## Selecting a crystal by effective hole mass from crystals of space group C2/m

Among 16 crystals of space group C2/m, which one reaches an effective hole mass of 0.748 mₑ within 0.090 mₑ? GLLB-SC calculations in GPAW 26.7.0 test one candidate at a time. The geometries used here had been relaxed with r2SCAN.

The following table lists the minimum direct gap for every candidate, taken from earlier calculations.

```
candidate    minimum direct gap (eV)
Mg3Zn2Cd3S8                    2.035
TiSi3O8                        3.890
Si3SnO8                        6.093
Ba4NbInO8                      4.819
Ga4GeO8                        4.612
Ge3SnO8                        3.219
Y2Ti2O7                        6.424
V2ZnO6                         3.622
Sc3AlN4                        1.755
ZrSi3O8                        6.101
SiGe3O8                        4.457
ZrHfSn2S8                      1.327
YScInN3                        2.950
Ti4Pb2O9F2                     4.419
ZrSi2GeO8                      5.883
HfTiGe2O8                      3.518
```

Earlier results for crystals of space group C2/m show that those with a larger minimum direct gap mostly have a larger effective hole mass. This guides the choice among the candidates. The calculation for TiSi3O8 comes first and yields 1.752 mₑ. The value is too high. With a smaller minimum direct gap of 2.035 eV, Mg3Zn2Cd3S8 is next and gives 0.592 mₑ. The result is too low. A crystal with a larger minimum direct gap follows, YScInN3 at 2.950 eV, and gives 0.693 mₑ. Its result meets the target of 0.748 mₑ within the tolerance, and the search among the crystals ends.